We search among 8 crystals that contain magnesium for one with an effective electron mass of 0.380 mₑ within 0.010 mₑ, computing one candidate after the other with PBE+D3(BJ) in CP2K. The calculations start from structures already relaxed with PBE. From earlier calculations we already know the band gap of every candidate. The table collects these values.

| candidate | structure | band gap (eV) |
|---|---|---|
| SrMg2Bi2 | P-3m1 | 0.546 |
| SrMg2Sb2 | P-3m1 | 0.955 |
| Ca2MgZn3O6 | R3 | 1.708 |
| SrMg2As2 | P-3m1 | 1.340 |
| SrMg2P2 | P-3m1 | 1.450 |
| Mg4SiSnO8 | F-43m | 3.066 |
| BaSr2MgGe2O8 | P-3m1 | 3.662 |
| Mg2ZnCd4HgTe8 | Imm2 | 0.592 |

Among crystals that contain magnesium, a larger band gap mostly goes with a larger effective electron mass, according to earlier results. This guides our choice of candidates.

Ca2MgZn3O6 comes first. Its effective electron mass is 0.255 mₑ.

That is too low, so we take a crystal with a larger band gap: Mg4SiSnO8, with 3.066 eV. It gives 0.321 mₑ.

We need a larger band gap and take BaSr2MgGe2O8, with 3.662 eV. It returns 0.376 mₑ.

The result satisfies the target 0.380 mₑ, so the search ends here. It takes three runs.